Calculations with PBEsol, run in GPAW, were used to find the pressure that brings the lattice parameter c of Cs6ZnCoCl10 (I-42m) to 13.814 Å, allowing a deviation of 0.030 Å. Calculations for this entry are available only at 0, 1.5, 3 and 4.5 GPa.

The first run, at 0 GPa, gives 14.302 Å.

So far the result is too high. It is known that pressure usually shortens the lattice parameters, so 3 GPa is the natural next step, and it gives 13.804 Å.

This meets the target of 13.814 Å within the tolerance, and the search is complete.

An interpolation between the runs places the exact value of 13.814 Å at roughly 2.94 GPa.